Which biaxial strain in the (001) plane brings the density of ScSbTe2Se (P2_1/m) to 5.97 g/cm³, within 0.01 g/cm³? The answer is sought with PBE+D3(BJ) in VASP. Calculations are available only at the following settings: -4.5, -3, -1.5 and 0 %.

A first calculation at -1.5 % yields 5.87 g/cm³.

The value so far is too low. Since stretching a crystal usually lowers its density, the next run moves to -4.5 %, which gives 6.07 g/cm³.

Drawing a straight line through the last two results puts the target near -3.0 %. At the nearest setting, -3 %, the result is 5.97 g/cm³.

This lies within the tolerance of the target, so the search ends after three runs.

The following table summarises each of these runs in the order in which they were made.

```
strain (%)  density (g/cm³)
-1.5                   5.87
-4.5                   6.07
-3                     5.97
```